## Finding the thickness of a film with (110) faces that gives PbSe (rock salt) a chosen electron affinity

The question here is which thickness of a film with (110) faces gives PbSe (rock salt) an electron affinity of 4.069 eV, to within 0.040 eV. Calculations with PBEsol, run in the unnamed code, are used to answer it. The possible settings for a run are limited to 4.4, 8.7, 13.1 and 17.5 Å, so the answer has to be found among these values.

A first calculation at 8.7 Å returns 3.731 eV. Since the result is too low and the direction of change is not yet known, a second setting, 17.5 Å, is tested. It gives 4.060 eV. The result lies close enough to the target of 4.069 eV, and the search stops after two runs.